**Finding the pressure that gives Sb (Pm-3m) the wanted volume per atom**

At which pressure does the volume per atom of Sb (Pm-3m) reach 28.8 Å³, within 0.1 Å³? To answer this, we ran PET-OMat-S calculations in UPET. Keep in mind that results exist only at 0, 1, 2 and 3 GPa.

Starting at 0 GPa, we get 29.6 Å³. The value so far is too high. Since pressure lowers the volume per atom, the next setting to try is 1 GPa, which gives 29.1 Å³. A straight line through the last two runs reaches the target at about 1.6 GPa. The nearest available setting is 2 GPa, which gives 28.8 Å³. This lands within the tolerance around the target of 28.8 Å³, so no further runs are needed.

For reference, this is the full set of runs, in the order in which we made them.

| pressure (GPa) | volume per atom (Å³) |
|---|---|
| 0 | 29.6 |
| 1 | 29.1 |
| 2 | 28.8 |